# Searching among crystals that contain gallium for a target minimum direct gap

Which of 12 crystals that contain gallium has a minimum direct gap of 0.652 eV, within 0.030 eV? The minimum direct gap is calculated for one candidate at a time, with LDA in CP2K 2026.2. The geometries entering these calculations come from an earlier relaxation with PBE+D3(BJ). The mean atomic mass is already known for each candidate and is listed below.

| candidate | structure | mean atomic mass (u) |
|---|---|---|
| GaInSe2 | P6_3mc | 85.62 |
| Ga4PN3 | Imm2 | 43.99 |
| GaInSeS | Pm | 73.89 |
| Al3GaB4N8 | Pmm2 | 19.12 |
| Al3Ga5Se6S2 | P3m1 | 60.47 |
| GaIn2Se2S | Cm | 81.56 |
| Ga3SeS2 | C2/m | 58.71 |
| GaIn3Se3S | P3m1 | 85.39 |
| Ga4TeSe2S | P3m1 | 74.56 |
| GaInSe2 | P-3m1 | 85.62 |
| Ga3Se2S | Cm | 66.53 |
| GaInS2 | P-3m1 | 62.17 |

Earlier results for crystals that contain gallium show that those with a higher mean atomic mass mostly have a smaller minimum direct gap. This guides the choice of the next candidate.

For Ga3SeS2, taken first, the result is 0.861 eV. Since the value lies above the target, GaInS2 follows, with its higher mean atomic mass of 62.17 u. It yields 0.665 eV. This agrees with the target of 0.652 eV within the tolerance, which identifies the crystal sought after two runs.